**Selection from crystals of three elements for a given maximum zone-centre phonon frequency without LO shift**

10 crystals of three elements are candidates. Target maximum zone-centre phonon frequency without LO shift: 645 cm⁻¹, within 10 cm⁻¹. Each is calculated in turn with MACE-MPA-0+D3(BJ) in MACE.

Each candidate already has a calculated bulk modulus, listed below.

```
candidate	bulk modulus (GPa)
AlGa4As5 (I-4m2)	76.8
CaZn3O4 (R-3m)	159.5
Sc4GaN5 (R-3m)	218.0
AlIn3O6 (R3)	174.4
In2SeS (Pmn2_1)	41.4
Al5Ga2As7 (C2)	85.2
Li2GeS3 (Cmc2_1)	39.6
Al8AsP7 (Cm)	101.5
Cd4HgTe5 (Imm2)	38.6
Mg3ZnSe4 (P3m1)	52.7
```

Earlier results for crystals of three elements show that those with a higher bulk modulus mostly have a higher maximum zone-centre phonon frequency without LO shift. This guides the choice. AlIn3O6 first: 626 cm⁻¹. That is too low, so the next candidate has a higher bulk modulus: Sc4GaN5, with 218.0 GPa. It gives 651 cm⁻¹. This crystal lies within tolerance of the target, and the search is complete.